## Which pressure gives VB2 (P6/mmm) the wanted lattice parameter a

The goal is the pressure at which VB2 (P6/mmm) has a lattice parameter a of 2.931 Å, to within 0.002 Å. Runs use LDA in SIESTA 5.4.2. Runs are only possible at the settings 0, 5, 10 and 15 GPa.

Starting at 0 GPa, the result is 2.971 Å. So far the result is too high. It is known that pressure usually shortens the lattice parameters, so 5 GPa is the next setting to try. It gives 2.957 Å. From a linear estimate the target lies at about 14.3 GPa. Running at the nearest setting, 15 GPa, yields 2.932 Å. This matches the target of 2.931 Å within tolerance. The search stops after three runs.